## Searching crystals that contain copper for a target formation energy

Target: a formation energy of -0.32 eV/atom, within 0.02 eV/atom, from a pool of 10 crystals that contain copper. Each run covers one candidate, using r2SCAN in the unnamed code.

Below, each candidate is listed with its mean nearest-neighbour distance from earlier calculations.

| candidate | structure | mean nearest-neighbour distance (Å) |
|---|---|---|
| CuPtMo2 | Pmm2 | 2.67 |
| TiAlCu | half-Heusler | 2.50 |
| Ni3Cu3Sb2 | P-4m2 | 2.66 |
| KCuSbO3 | Imm2 | 2.04 |
| Al3CoCu | P3m1 | 2.41 |
| ThCu2Pb2 | P4/nmm | 2.75 |
| CoCuSn4 | P4/mmm | 2.70 |
| AlCu2BSe4 | I-4 | 2.21 |
| Cu4Br3Cl | P-43m | 2.37 |
| CuAgHgSnSe4 | I-4 | 2.49 |

Guiding the search is a trend seen earlier in crystals that contain copper, whose members with a larger mean nearest-neighbour distance mostly show a higher formation energy.

First up is KCuSbO3: -0.94 eV/atom. Since the result falls short, the next pick has a larger mean nearest-neighbour distance: TiAlCu at 2.50 Å, yielding -0.23 eV/atom. A straight line through the last two results puts the target at a mean nearest-neighbour distance of about 2.44 Å. Of the candidates left, Al3CoCu comes nearest with 2.41 Å, and it gives -0.39 eV/atom. The linear estimate from the last two results is a mean nearest-neighbour distance of about 2.45 Å. CuAgHgSnSe4, with 2.49 Å, is nearest among those left and gives -0.32 eV/atom. Here the search ends, since this is the crystal that was looked for.